Finding a crystal with a chosen transverse speed of sound among crystals of space group Cmmm

We search 12 crystals of space group Cmmm for a transverse speed of sound of 3.9 km/s, within 0.1 km/s, calculating one candidate at a time with PET-OMAD-S in UPET.

The table below collects the mean nearest-neighbour distance of each candidate, as earlier calculations give it.

| candidate | mean nearest-neighbour distance (Å) |
|---|---|
| WMo2O9 | 1.8986 |
| Li7Sn2 | 2.7154 |
| Al3Ni5 | 2.4315 |
| BaSrAl8 | 2.8051 |
| W2MoS3O6 | 2.0069 |
| Al3Pd5 | 2.5865 |
| TaVAl6 | 2.6650 |
| Al3Ag | 2.8417 |
| SnSeO4 | 2.0371 |
| Al3Pt5 | 2.6008 |
| Ga2Tl2Te3Se | 2.7586 |
| TiTaAl6 | 2.6960 |

Among crystals of space group Cmmm, a larger mean nearest-neighbour distance mostly goes with a lower transverse speed of sound, judging by earlier results. That guides our choice here.

First up is BaSrAl8. It comes out at 2.5 km/s. Too low. We move to a smaller mean nearest-neighbour distance and take Al3Ni5, whose mean nearest-neighbour distance is 2.4315 Å. It gives 3.6 km/s. The result is below the target, so we go for a smaller mean nearest-neighbour distance. With SnSeO4, at 2.0371 Å, we get 2.9 km/s. The rule of thumb fails for SnSeO4, whose result moves away from the target. We note that mean nearest-neighbour distance isn't all that counts and keep going. Since we're below the target, we try WMo2O9, with its smaller mean nearest-neighbour distance of 1.8986 Å. It gives 4.7 km/s. We take a linear estimate through the last two results: a mean nearest-neighbour distance of about 1.9602 Å. The best match left is W2MoS3O6, at 2.0069 Å, which gives 3.9 km/s. So this is the crystal we are looking for, and we stop after five runs.